We seek, among 9 crystals of three elements, a crystal with an effective hole mass of 0.55 mₑ. A deviation of 0.06 mₑ is accepted. Each candidate is calculated separately with PBEsol, using GPAW 26.7.0. We begin with known results. Earlier calculations provide the minimum direct gap of each candidate, as listed below.

```
candidate         structure  minimum direct gap (eV)
Sc2CS                   R3m                    0.702
MgZn5O6                C222                    1.010
Cs5Sr2Sb3            I4/mmm                    0.380
MgSiO3                 Pnma                    5.923
CsCaI3                 Pnma                    3.438
SiGe5N8               F-43m                    1.919
TaAgO3     cubic perovskite                    2.128
SnC2O6                   C2                    3.264
Na2PdF6               Fm-3m                    2.028
```

Among crystals of three elements, a larger minimum direct gap mostly goes with a larger effective hole mass. We use this to guide the search.

1. The search starts with SiGe5N8, which gives 0.68 mₑ.
2. The value is too high. A smaller minimum direct gap is called for, so MgZn5O6 comes next (1.010 eV). The result is 0.53 mₑ.

This is the crystal we were looking for.